Worked exercise: setting the volume per atom of ScTaO4 (P-4m2) through the pressure

We wanted to find the pressure at which the volume per atom of ScTaO4 (P-4m2) came to 10.242 Å³, within 0.020 Å³, and answered this with PBEsol calculations in ABINIT. The available settings were 0, 3, 6 and 9 GPa, and no calculations were made between or beyond them.

At 0 GPa, the first calculation gave 10.402 Å³. The result so far was too high. Since pressure lowers the volume per atom, the next run used 6 GPa, which gave 10.105 Å³. Treating the last two results as lying on a straight line gave an estimate of about 3.2 GPa, so the next run was made at 3 GPa, yielding 10.247 Å³. This was within the tolerance of the target, and the search ended after three runs.